For TaNbP2 (Imm2), the biaxial strain in the (001) plane is varied until the density comes to 8.71 g/cm³, within 0.02 g/cm³. The calculations use PET-MAD-S 1.6 in UPET 0.3.1. Calculations are limited to -2, -1, 0, +1 and +2 %.

The search begins at −1 %, which gives 8.89 g/cm³.
Because stretching a crystal usually lowers its density, a value that is too high calls for a move toward 0 %. That run gives 8.80 g/cm³.
A linear estimate from the last two runs puts the target near +1.0 %. The next run is at +1 %, the closest setting available, and gives 8.70 g/cm³.
This is within the tolerance, and the search ends after three runs.